Selecting from films with (001) faces by their ionisation energies

This section searches 9 films with (001) faces for a crystal with an ionisation energy of 6.1 eV, to within 0.1 eV. Each candidate in turn is calculated in GPAW with HSE06@PBE. For the structures themselves, a prior relaxation with PBEsol was used.

As a starting point, the band gap of each candidate is taken from earlier calculations and shown in the table.

| candidate | crystal structure | film | band gap (eV) |
|---|---|---|---|
| Si2GeN4(001) | P2_1/m | 13.6 Å | 4.5 |
| CdBiS2Cl(001) | Pnma | 6.3 Å | 2.1 |
| AlGaInN3(001) | P2_1 | 14.7 Å | 2.8 |
| Ta2ZnO6(001) | C2 | 5.8 Å | 5.5 |
| Mg2PbSe3(001) | – | 9 Å, Mg at the surface | 0.9 |
| ZnO(001) | rock salt | 6.4 Å | 2.5 |
| SiO2(001) | P4_12_12 | 8.7 Å | 5.5 |
| TeO2(001) | P4_32_12 | 9.3 Å | 3.8 |
| NaBr(001) | rock salt | 11.9 Å | 5.4 |

Among films with (001) faces, a larger band gap has mostly gone together with a higher ionisation energy in earlier results, and the search makes use of this.

We begin with Si2GeN4(001), which gives 8.0 eV. Above the target as it is, this result calls for a crystal with a smaller band gap. The choice falls on ZnO(001), with 2.5 eV, which gives 6.5 eV. According to a straight line through the two most recent results, the target corresponds to a band gap of about 2.0 eV. Of the crystals not yet calculated, CdBiS2Cl(001), with 2.1 eV, lies nearest, and it gives 6.1 eV. Since this falls within the tolerance, the search is complete and this crystal is the answer.